# Among crystals of space group P4/mmm: a crystal with a target maximum atomic spin moment

For 8 crystals of space group P4/mmm, a maximum atomic spin moment of 1.446 μB is sought, within 0.070 μB. One candidate at a time is calculated, using PBE in VASP 6.6.1. For the structures, an earlier relaxation with PBEsol was used.

For each candidate, density of states at the Fermi level has already been calculated. The results are given in the table.

| candidate | DOS at the Fermi level (states/eV per atom) |
|---|---|
| Ba2FeHgS4 | 0.31 |
| MnFe2Co | 1.01 |
| VPb2AsO6 | 0.24 |
| Co4Ni4CN | 1.22 |
| VPb2BiO6 | 0.12 |
| Mn2FePd | 0.69 |
| Mn4Co4CN | 0.99 |
| VPb2SbO6 | 0.25 |

Among crystals of space group P4/mmm, a higher density of states at the Fermi level has mostly been found together with a larger maximum atomic spin moment. The choice of candidates is guided by this.

1. The search begins with VPb2AsO6. It gives 1.080 μB.
2. The value is too low. The next candidate, Ba2FeHgS4, has a higher density of states at the Fermi level (0.31 states/eV per atom). For it, 2.856 μB is obtained.
3. From a straight line through the last two results, about 0.25 states/eV per atom is expected for the density of states at the Fermi level. VPb2SbO6 is nearest among those left, with 0.25 states/eV per atom. It gives 1.476 μB.

This crystal is accordingly the one looked for, and no further crystals are examined.